In this exercise I search 12 crystals that contain cerium for a formation energy of -3.15 eV/atom, within 0.10 eV/atom, calculating one candidate at a time with PBEsol in GPAW 26.7.0.

The mean atomic mass of each candidate is already known and listed below.

| candidate | mean atomic mass (u) |
|---|---|
| La2CeIr9 (R3m) | 178.99 |
| LaCeCl6 (P-6) | 61.47 |
| CeNi2Si2 (I4/mmm) | 62.74 |
| CeZr (R-3m) | 115.67 |
| CeHfN2 (P4/mmm) | 86.66 |
| Cs3CeF6 (Fm-3m) | 65.28 |
| LaCeCu4 (F-43m) | 88.87 |
| CeNi2Ge2 (I4/mmm) | 80.55 |
| Ba2CeSnO6 (P4/mmm) | 62.95 |
| CeIn3Ag2Rh (P-4m2) | 114.75 |
| K3CeF6 (Fm-3m) | 37.14 |
| LaCeH6 (R-3m) | 35.63 |

Among crystals that contain cerium, earlier results show that a higher mean atomic mass mostly comes with a higher formation energy. So I use the mean atomic mass to decide which candidate to try. I begin the search with La2CeIr9 and obtain -0.49 eV/atom. I need a lower value, so I go to a crystal with a lower mean atomic mass. For CeHfN2, with 86.66 u, I get -1.60 eV/atom. This is too high, so I take a crystal with a lower mean atomic mass next: K3CeF6, whose mean atomic mass is 37.14 u. It gives -3.10 eV/atom. That fits -3.15 eV/atom within the tolerance, and the search ends after three runs.